**A screen of films with (001) faces that contain tin by surface energy**

In this part we want to find which of 10 films with (001) faces that contain tin has a surface energy of 0.68 J/m², within 0.04 J/m². The surface energy is calculated for one candidate at a time with PBEsol in GPAW 26.7.0. From earlier calculations we already know the mean nearest-neighbour distance for every candidate. These values are shown here:

```
candidate	crystal structure	film	mean nearest-neighbour distance (Å)
RhSn(001)	P2_13	10.3 Å	2.6447
AgAu2Sn(001)	Cmcm	7.4 Å	2.8670
Li2AgSn2(001)	I4_1/amd	14.9 Å	2.7280
SnPb2S3(001)	Immm	12.4 Å	2.7229
GeSnO4(001)	P-42_1m	18.3 Å	1.9351
SnC(001)	Pnnm	7.1 Å	1.8115
SnTe(001)	rock salt	9.4 Å	3.0431
CuAuSn(001)	I4/mmm	12.8 Å	2.7137
PtSn4(001)	Ccce	6.4 Å	2.6417
SnSe(001)	rock salt	8.9 Å	2.8743
```

Among films with (001) faces that contain tin, earlier results show that a lower surface energy is mostly found where the mean nearest-neighbour distance is larger. This guided our choice.

First we calculated Li2AgSn2(001): 1.09 J/m².

This is too high, so next we tried a crystal with a larger mean nearest-neighbour distance: SnTe(001), whose mean nearest-neighbour distance is 3.0431 Å. It gives 0.28 J/m².

A straight line through the last two results puts the target at a mean nearest-neighbour distance of about 2.8875 Å. Of the candidates left, SnSe(001) comes nearest (2.8743 Å), and it gives 0.29 J/m².

That falls short of the target. Moving to a smaller mean nearest-neighbour distance, we tried AgAu2Sn(001) at 2.8670 Å, which gives 0.69 J/m².

This crystal fits the target of 0.68 J/m², and the search ends after four runs.